Using PBEsol in Quantum ESPRESSO, the volume per atom of 10 crystals of space group P-6m2 that contain oxygen is calculated one candidate at a time until one lies within 0.3 Å³ of 10.5 Å³. The table below gives the known mean atomic mass of every candidate.

```
candidate  mean atomic mass (u)
CuScO2                       35
ScAlCu2O4                    33
Al2CO                        20
Nb4Sb2O                      90
MgIn2SnO6                    47
Sc2AlBiO6                    42
LaScO3                       46
Hf2SO                       101
In2CuSnO6                    51
HfSiO4                       45
```

The choice is guided by earlier results for crystals of space group P-6m2 that contain oxygen, in which a higher mean atomic mass mostly coincides with a larger volume per atom. The first candidate is Nb4Sb2O, with a volume per atom of 18.3 Å³. This lies above the target. With its lower mean atomic mass of 42 u, Sc2AlBiO6 is calculated next and gives 12.8 Å³. A straight line through the last two results puts the target at a mean atomic mass of about 22 u. Of the remaining candidates, Al2CO comes nearest (20 u) and gives 10.5 Å³. The crystal matches the target value 10.5 Å³ within the tolerance, which ends the search.